TaNbCo4 (F-43m): matching a target density by adjusting the strain along [001] under uniaxial stress

Using VASP 6.6.1 with PBE, we search for the strain along [001] under uniaxial stress at which TaNbCo4 (F-43m) has a density of 11.191 g/cm³, to within 0.005 g/cm³. Runs can be done at -2.4, -1.6, -0.8 and 0 %, but not at any setting in between or beyond.

Our starting point is 0 %, which gives 11.156 g/cm³.

The current result is too low. Given that stretching a crystal usually lowers its density, the setting -1.6 % is the sensible next step, and it yields 11.220 g/cm³.

A linear estimate from the last two runs points to about -0.88 %. We use -0.8 %, the nearest setting we can run, and obtain 11.188 g/cm³.

That meets the target of 11.191 g/cm³. The search is complete after three runs.

The table below lists every run described above, in the order in which they were made.

| strain (%) | density (g/cm³) |
|---|---|
| 0 | 11.156 |
| -1.6 | 11.220 |
| -0.8 | 11.188 |